## Which biaxial strain in the (001) plane brings the strain normal to the plane of VGaS4 (Cmcm) to its target value

At what biaxial strain in the (001) plane does the strain normal to the plane of VGaS4 (Cmcm) come to -0.7 %, within 0.1 %? To answer this, we ran calculations with PBEsol in Quantum ESPRESSO at a sequence of settings. The calculations could only be carried out at -1.6, -0.8, +0.8 and +1.6 %, so the answer has to be read from these settings.

At -0.8 %, the first calculation returned 0.4 %.

Since a crystal that is stretched in a plane usually gets thinner across it, and the value found so far was too high, the search shifted to +1.6 %, where the result was -0.7 %. The target of -0.7 % is therefore met at +1.6 %, where the value is -0.7 %, and two runs were needed to get there.